At what strain along [001] under uniaxial stress does the uniaxial stress of AlGaIn4N6 (Cm) reach 1.8 GPa, within 0.3 GPa? We answer this with calculations using PBEsol in Quantum ESPRESSO. Only the following settings are available for runs: -2, -1, +1 and +2 %.

A first calculation at -2 % yields -3.3 GPa. Our current result is too low. We know that more stretching needs more tensile stress, and this tells us to move to +1 %. There the value is 1.7 GPa. The value falls within the tolerance, so no further runs are needed. In all, the search took two runs.